Target Fermi velocity within crystals of space group P3m1

Which of 10 crystals of space group P3m1 has a Fermi velocity of 3.731 ×10⁵ m/s, within 0.200 ×10⁵ m/s? The Fermi velocity is calculated with PBE in FLEUR MaX-R8.1, one candidate at a time. The geometries come from an earlier relaxation with PBEsol.

The table gives the known mean atomic mass for every candidate.

| candidate | mean atomic mass (u) |
|---|---|
| GeSnPbC | 102.64 |
| HfNbN | 95.13 |
| HfWN | 125.45 |
| InAgAuSn | 134.59 |
| ZrWN | 96.36 |
| FeNiSbBr | 79.05 |
| GaCuO2 | 41.32 |
| TiNbCN | 41.70 |
| CoCuPt | 105.85 |
| TiWN | 81.90 |

Among crystals of space group P3m1, a higher mean atomic mass has mostly gone with a higher Fermi velocity in earlier results, and the choice follows this.

For GeSnPbC, the first candidate, the result is 6.608 ×10⁵ m/s.

Too high, so next is FeNiSbBr, with its lower mean atomic mass (79.05 u). It comes out at 1.771 ×10⁵ m/s.

The last two results, on a straight line, call for a mean atomic mass near 88.61 u. HfNbN comes closest with 95.13 u and gives 3.633 ×10⁵ m/s.

This crystal is the one looked for, found after three runs.